# Finding the biaxial strain in the (100) plane that gives AlIn3Sb2As2 (C2) a chosen density

Which biaxial strain in the (100) plane gives AlIn3Sb2As2 (C2) a density of 5.33 g/cm³, within 0.01 g/cm³? Calculations with PBEsol, carried out in GPAW, settle this. The accessible settings are limited to -1.6, -0.8, 0, +0.8 and +1.6 %.

A first run at 0 % gives 5.37 g/cm³. Because stretching a crystal usually lowers its density, the search can respond to a value that is too high in a definite way. It continues with +1.6 %. That run gives 5.29 g/cm³.

A straight line through the last two runs reaches the target at about +0.80 %. The nearest available setting is +0.8 %, which gives 5.33 g/cm³. The target of 5.33 g/cm³ is thus met within the tolerance. The search ends after three runs.